Matching a desired minimum direct gap within crystals of four elements

Which of 14 crystals of four elements has a minimum direct gap of 1.53 eV, within 0.09 eV? Candidates are calculated one at a time with PBEsol in VASP.

Earlier calculations provide the formation energy for every candidate. The following table collects these values.

| candidate | structure | formation energy (eV/atom) |
|---|---|---|
| Y6AlInN8 | C2/m | −1.49 |
| La2ScAlSe6 | P4/mmm | −1.33 |
| KAgSiO3 | C2/c | −1.85 |
| Hf2SiSnO8 | Immm | −2.87 |
| Mg3CdSe3S | R3m | −1.09 |
| ScInW2O8 | P-3m1 | −2.30 |
| Zn3PbTe2Se2 | Cm | −0.39 |
| K2SI3Br3 | R3m | −0.86 |
| K2SnAs2S6 | P-3 | −0.63 |
| Mg2Cd3SeS4 | Imm2 | −0.87 |
| GaIn3Cu4O8 | C2/m | −1.23 |
| AlGaIn6N8 | P3m1 | −0.27 |
| MgZr2PbO6 | R3m | −2.72 |
| Sc2InB2N5 | R-3m | −0.17 |

Among crystals of four elements, a higher formation energy mostly goes with a smaller minimum direct gap. This is known from earlier results. We use it to choose the next candidate. The first calculation, for Mg3CdSe3S, gives 2.01 eV. This result is too high, so the next candidate should have a higher formation energy. It is K2SnAs2S6, with a formation energy of −0.63 eV/atom, and gives 1.56 eV. The search ends with K2SnAs2S6, whose value of 1.56 eV meets the target. This required two runs.